I looked for the share of Sc replaced by Al that brings the lattice parameter c of Sc3InN4 (Pmmm) to 6.02 Å, within 0.02 Å, using LDA in VASP. We can only run at 0, 33.3, 66.7 and 100 %, which means the closest match among those is the best we can report.

First run: 66.7 %, giving 6.09 Å. Too high. With only one point it isn't clear which way to move, so I tried 100 % next and got 5.97 Å. So the search ends without a match. The results for 66.7 % and 100 % bracket 6.02 Å, but both are outside the tolerance. The nearest is 100 % at 5.97 Å, and a linear interpolation suggests the target would be reached at about 86 %.